## Which strain along [010] under uniaxial stress gives Mg4HfSiO8 (C2/m) the transverse strain we want

Here's the question. At what strain along [010] under uniaxial stress does the transverse strain of Mg4HfSiO8 (C2/m) reach −0.30 %, within 0.06 %? We answer it with SCAN calculations in VASP 6.6.1. The choices are -2, -1, +1 and +2 %. Those are the only settings we can run.

Let's begin at −2 %. We get 0.56 %.

Right now we are too high. Here is the physics: a crystal that is stretched in one direction usually shrinks across it. That points to −1 %. The result is 0.28 %.

A linear estimate from the last two runs says about +1.1 %. Closest available is +1 %. It gives −0.29 %.

That is within the tolerance. We stop here.

Let's put all the runs in one table, first to last.

```
strain (%)	transverse strain (%)
-2	0.56
-1	0.28
1	-0.29
```